Which of 10 crystals of three elements has a minimum direct gap of 1.134 eV, within 0.100 eV? We calculate the minimum direct gap with HSE06 in the unnamed code, one candidate at a time.

Here are the values of mean nearest-neighbour distance for the candidates, known from earlier calculations.

```
candidate,structure,mean nearest-neighbour distance (Å)
BaAgP,P6_3/mmc,2.878
ScIn3N4,P-43m,2.121
ScVO4,I4_1/a,1.792
Sr2NF,Fd-3m,2.618
Ga3AsN2,Cmc2_1,2.050
NbAgN2,R-3m,2.090
IrGeP,Pmn2_1,2.349
ScAl3N4,P-43m,1.931
ZnSnO3,R-3,2.033
GaCuSe2,I-42d,2.431
```

Earlier results show that, for crystals of three elements, the minimum direct gap is mostly smaller where the mean nearest-neighbour distance is larger. This is the rule we use to pick candidates.

First up is ScAl3N4. Its minimum direct gap is 4.891 eV. The value lies above the target, so we turn to BaAgP, whose mean nearest-neighbour distance of 2.878 Å is larger. It comes out at 1.097 eV. This is the crystal we were looking for.